Find, with r2SCAN in the unnamed plane-wave code, the thickness of a film with (110) faces that gives Y4TaN5 (I4) a mean nearest-neighbour distance of 2.2166 Å within 0.0010 Å. Only the settings 5.3, 10.5, 15.8 and 21.1 Å are available for runs.

At 10.5 Å: 2.2100 Å. This is too low. To find the direction, a second run at 5.3 Å gives 2.1715 Å.

Wrong direction, so the next run goes to the other side, at 15.8 Å: 2.2161 Å. This is within the tolerance of the target, so the search ends.